Calculations with r2SCAN in the unnamed plane-wave code were used to find the thickness of a film with (010) faces at which the mean nearest-neighbour distance of Ti5Nb (Cm) came to 2.6674 Å, to within 0.0030 Å. Runs were available for 4.3, 5.7, 7.1 and 8.5 Å, and only for these.

Starting at 7.1 Å, the calculation returned 2.7292 Å. Too high so far. The direction could not be told from one run, so a run at 5.7 Å was added, which gave 2.7005 Å.

The last step went the right way but not far enough, so 4.3 Å, further on, was run next. It gave 2.6691 Å. With this the target of 2.6674 Å was met within the tolerance, and the search stopped.